**Which of the crystals that contain gallium has the desired formation energy?**

Which of 12 crystals that contain gallium has a formation energy of -0.410 eV/atom, within 0.020 eV/atom? The formation energy is calculated with PBE+D3 in SIESTA 5.4.2, one candidate at a time.

Previous calculations have established the mean nearest-neighbour distance of all the candidates, which are summarised in the table below.

```
candidate    structure  mean nearest-neighbour distance (Å)
AlGa4As5           I-4                                2.479
Ga3InSb3As        Amm2                                2.651
GaSe            P6_3mc                                2.485
GaTe            P6_3mc                                2.585
AlGa2InSb4        P3m1                                2.709
AlGa5P6             Cm                                2.380
Ga8Te3Se3S2         Pm                                2.494
GaP           wurtzite                                2.380
Ga3SbAsP          Imm2                                2.492
La2AlGaO6         C2/m                                2.024
AlGaIn2As4          Cm                                2.523
Ga3InN4          P-43m                                2.006
```

Among crystals that contain gallium, previous calculations indicate that a larger mean nearest-neighbour distance usually goes with a higher formation energy. This trend informs which candidate to examine next. For AlGa5P6, the first crystal examined, the result is -0.462 eV/atom. Since the value is too low, the next candidate should have a larger mean nearest-neighbour distance. AlGa4As5, with 2.479 Å, gives -0.398 eV/atom. AlGa4As5, with -0.398 eV/atom, is the crystal sought, found after two runs.